A lattice parameter a of 3.948 Å, within 0.040 Å, is the target of this search among 14 crystals of space group P3m1. For each candidate, the lattice parameter a is obtained from a separate vdW-DF3-opt1 calculation in Quantum ESPRESSO.

The candidates are listed below together with their mean atomic mass, which is known beforehand.

```json
[
  {"candidate": "Al2PN", "mean atomic mass (u)": 24.7},
  {"candidate": "SrMg2AsP", "mean atomic mass (u)": 48.4},
  {"candidate": "MgZrN2", "mean atomic mass (u)": 35.9},
  {"candidate": "Cd2HgTe3", "mean atomic mass (u)": 134.7},
  {"candidate": "CaMg2AsP", "mean atomic mass (u)": 38.9},
  {"candidate": "ZrCdN2", "mean atomic mass (u)": 57.9},
  {"candidate": "Cd2HgS3", "mean atomic mass (u)": 86.9},
  {"candidate": "AlB2SbP2", "mean atomic mass (u)": 38.7},
  {"candidate": "BaMg2AsP", "mean atomic mass (u)": 58.4},
  {"candidate": "SbTeI", "mean atomic mass (u)": 125.4},
  {"candidate": "AgGaS2", "mean atomic mass (u)": 60.4},
  {"candidate": "BiTeI", "mean atomic mass (u)": 154.5},
  {"candidate": "PTeI", "mean atomic mass (u)": 95.2},
  {"candidate": "GaB2SbP2", "mean atomic mass (u)": 45.8}
]
```

In earlier results for crystals of space group P3m1, the lattice parameter a is mostly larger when the mean atomic mass is higher. The selection of candidates is based on this.

The first candidate is Al2PN, for which a lattice parameter a of 3.478 Å is obtained.

The last result falls short of the target. A candidate with a higher mean atomic mass is therefore calculated: AgGaS2 (60.4 u), which yields 3.557 Å.

This result is below the target, so a crystal with a higher mean atomic mass is taken next: PTeI, whose mean atomic mass is 95.2 u. It gives 3.933 Å.

With this result inside the tolerance, the crystal is identified as the one sought, after three runs.